# Dependence of the volume per atom of TaNb3C2N2 (Cm) on strain along [010] under uniaxial stress

Calculations with LDA, carried out in VASP, are used to find the strain along [010] under uniaxial stress that brings the volume per atom of TaNb3C2N2 (Cm) to 12.413 Å³, within 0.005 Å³. Of all possible settings, only -2, -1, 0, +1 and +2 % are covered by calculations.

A first calculation at 0 % returns 12.376 Å³. So far the result is too low, and stretching a crystal usually gives it more volume. The search therefore moves to +1 %, which gives 12.400 Å³. Drawing a straight line through the two latest results puts the target near +1.5 %. At +2 %, the nearest setting, the result is 12.416 Å³. With that, the result lies within the tolerance, and the search stops after three runs.